# Dependence of the mean nearest-neighbour distance of VAlHN2 (P-6m2) on the biaxial strain in the (0001) plane and search for a target value

Calculations with PBEsol, performed in VASP 6.6.1, are used to find the biaxial strain in the (0001) plane that brings the mean nearest-neighbour distance of VAlHN2 (P-6m2) to 1.825 Å within 0.002 Å. The set of settings for which runs are possible is limited to -1, 0, +1 and +2 %.

A first run at +1 % gives 1.830 Å. Because stretching a crystal usually moves its atoms apart, and the current value is too high, the search was moved to -1 %. There, 1.813 Å was obtained. A linear estimate from the last two runs places the target at about +0.4 %. The calculation is therefore performed at 0 %, the closest available setting, and yields 1.822 Å. The results for 0 % and +1 %, two adjacent settings, lie on either side of 1.825 Å, and both lie outside the tolerance. 0 % gives the closest value, 1.822 Å. A linear estimate between the two results places the target at about +0.4 %.